I have 13 crystals that contain nitrogen to choose from, and I want one with a band gap of 1.67 eV within 0.10 eV. I compute the band gap for one candidate at a time, with PW91 in VASP 6.6.1. The crystal structures used here had already been relaxed with PBE before I ran these calculations. The following table lists the known mean atomic mass for each candidate.

| candidate | structure | mean atomic mass (u) |
|---|---|---|
| AlN | wurtzite | 20 |
| InN | wurtzite | 64 |
| Ge3Sn3N8 | Cc | 49 |
| ScInBiN | P3m1 | 96 |
| GaN | wurtzite | 42 |
| GaAlN2 | Pca2_1 | 31 |
| Hf3Ge3N8 | Cc | 62 |
| Sc2CuSiN4 | P-6m2 | 30 |
| Fe4N | Pm-3m | 47 |
| GaN | zinc blende | 42 |
| TaV5N6 | P-6m2 | 43 |
| WMo3N4 | P-3m1 | 66 |
| NaGeN | P6_3mc | 37 |

Among crystals that contain nitrogen, earlier results show that a higher mean atomic mass mostly goes with a smaller band gap. I let this guide which candidate to try.

First I calculated ScInBiN, and the band gap is 0.00 eV. Since the result is too low, I moved to WMo3N4, whose mean atomic mass is lower at 66 u. The result is 0.00 eV. The value is too low. So the next pick is GaN (wurtzite), whose mean atomic mass is lower, at 42 u. It gives 1.73 eV. This is the crystal I was looking for, so the search ends after three runs.